I want to find the pressure at which Al2CoNi (P2_1) has a density of 6.00 g/cm³, to within 0.01 g/cm³. The runs use r2SCAN in VASP. Runs are possible only at the following settings: 0, 3, 6 and 9 GPa.

The run at 6 GPa comes out at 6.20 g/cm³. The value so far is too high. Since pressure raises the density, the next run moves to 3 GPa, which gives 6.10 g/cm³. The straight line through the two latest points crosses the target at roughly 0.0 GPa. At 0 GPa, the nearest setting, the value is 6.00 g/cm³. This lies within the tolerance of the target, so the search ends here.